You vary the strain along [001] under uniaxial stress for Ba2LaNbO6 (C2/m) until its minimum direct gap comes to 3.236 eV within 0.004 eV. The calculations run in Quantum ESPRESSO 7.5 with PBE. You can run the calculation only at -1.5, 0, +1.5 and +3 %.

A first calculation at 0 % gives 3.215 eV.
That is too low, and one run does not show which way to go, so the second run uses +3 %. It gives 3.151 eV.
A straight line through the last two runs reaches the target at about -1.0 %. The nearest available setting is -1.5 %, which gives 3.235 eV.
The value is within the tolerance, and the search ends after three runs.